Screening crystals that contain calcium for a target formation energy

Which of 11 crystals that contain calcium has a formation energy of -2.2763 eV/atom, within 0.1000 eV/atom? We calculate the formation energy with PBE in GPAW, one candidate at a time. The following table shows the mean nearest-neighbour distance for all candidates, known from earlier calculations.

| candidate | mean nearest-neighbour distance (Å) |
|---|---|
| CaCd2Sb2 (P-3m1) | 2.97 |
| Ba2CaOsO6 (Fm-3m) | 2.18 |
| SrCaH4 (Pmn2_1) | 2.36 |
| SrCaTi2O6 (P4/mmm) | 2.11 |
| CaLaAlO4 (I4mm) | 2.07 |
| K2CaZrO4 (F-43m) | 2.48 |
| Ca2NbBiO6 (P4/mmm) | 2.22 |
| Ca3Ag3AsP2 (P-6) | 2.78 |
| Ca4Li2PbBi (R-3m) | 3.31 |
| CaAl2 (cubic Laves) | 3.00 |
| CaTi2PbO6 (I-42m) | 2.09 |

Among crystals that contain calcium, earlier results show the formation energy mostly rising with the mean nearest-neighbour distance: a larger mean nearest-neighbour distance usually means a higher formation energy. This guides the search. Starting with Ca3Ag3AsP2, we get a formation energy of -0.7759 eV/atom. That is too high, so the next candidate should have a smaller mean nearest-neighbour distance: Ca2NbBiO6, with 2.22 Å. It gives -2.0997 eV/atom. Drawing a straight line through the last two points, we expect the target at a mean nearest-neighbour distance of about 2.15 Å. We pick Ba2CaOsO6, whose mean nearest-neighbour distance of 2.18 Å is nearest, and get -2.2748 eV/atom. This is within the tolerance, so this crystal is the one we were looking for.